Suppose we want the lattice parameter a of Ti (P6/mmm) to be 4.4847 Å, within 0.0050 Å. At which pressure does this happen? We find out through calculations with PBEsol, run in VASP 6.6.1. Only 0, 2, 4 and 8 GPa are available as settings for the runs, and any answer must be chosen from among them.

At 0 GPa, the starting point of the search, the result is 4.5132 Å. Because the current value is too high, we need to push it the other way. Here a basic physical fact helps: pressure usually shortens the lattice parameters. Following it, we choose 4 GPa and obtain 4.4642 Å. A linear estimate from the last two runs points to roughly 2.3 GPa. The nearest setting we can use is 2 GPa, which gives 4.4880 Å. That result is close enough to the target, 4.4847 Å, and the search ends after three runs.